**Finding the biaxial strain in the (010) plane that gives CsPbBr3 (Pnma) a chosen effective hole mass**

The goal is an effective hole mass of 1.463 mₑ for CsPbBr3 (Pnma), with a tolerance of 0.005 mₑ. We vary the biaxial strain in the (010) plane and calculate each case with r2SCAN in VASP. The choice is restricted. Runs are possible at -1.5, -1, -0.5 and 0 %, and not at values in between.

Our first run is at 0 %. It yields 1.567 mₑ. The first setting tried was the outermost one available. The value it produced was too high. Only one direction is left open. The next run uses -0.5 % and returns 1.536 mₑ. Drawing a straight line through the last two results, we expect the target near -1.68 %. We run at -1.5 %, the closest setting available, and obtain 1.464 mₑ. We are now within the tolerance, and the search is complete.